Among 12 crystals that contain aluminium, we look for one with a band gap of 1.318 eV, to within 0.090 eV. Candidates are calculated one after another with PBE in GPAW. The geometries are those obtained by relaxing each crystal with LDA. The mean atomic mass of each candidate is already known and is listed below.

```
candidate     structure  mean atomic mass (u)
Nb3Al3N8            P-6                 33.69
Mn2Al2GePb         P4mm                 73.94
Ti4TaAl9Mo2        Pmmm                 50.45
ScAl2BN4           P3m1                 20.72
AlAuPbAs2          Pmmm                116.20
Al3Ga3Au2Ir2         Pm                106.85
ScAlN2               Cm                 24.99
AlCoTeSe           P3m1                 73.12
AlN            wurtzite                 20.49
Al2GaInS6            Cm                 43.09
GaAlSb2              Cm                 85.06
Al3SbAsP           P3m1                 51.43
```

Guide for the search: in earlier results for crystals that contain aluminium, a higher mean atomic mass mostly came with a smaller band gap.

1. We start with AlN and obtain 4.299 eV.
2. The value exceeds the target. A crystal with a higher mean atomic mass is next, GaAlSb2 with 85.06 u, and it gives 0.421 eV.
3. From a straight line through the two latest results, the target lies at a mean atomic mass of roughly 70.12 u. We take AlCoTeSe, with 73.12 u, and obtain 0.000 eV.
4. The step to AlCoTeSe went the wrong way, contrary to the rule of thumb. The mean atomic mass is only part of the picture. With the value too low, Nb3Al3N8 is tried next for its lower mean atomic mass of 33.69 u. Result: 0.536 eV.
5. The value falls short of the target. A crystal with a lower mean atomic mass is next, ScAl2BN4 with 20.72 u, and it gives 2.066 eV.
6. The linear estimate from the last two results places the target near a mean atomic mass of 27.06 u. The closest candidate left is ScAlN2 (24.99 u), which yields 1.327 eV.

That meets the tolerance. The search ends here after six runs.